Problem: at which biaxial strain in the (0001) plane does the band gap of Al5InN6 (P31m) reach 3.00 eV, to within 0.01 eV? This is answered by calculations with PBE in the unnamed code. Only -3, -1.5, 0, +1.5 and +3 % may be used as settings for the runs.

Run 1 at 0 %: 2.93 eV.

This is too low, and one run does not show which way to go, so a second run is made at -3 %. It gives 2.99 eV.

This meets the target: at -3 % the value is 2.99 eV, against 3.00 eV, after two runs.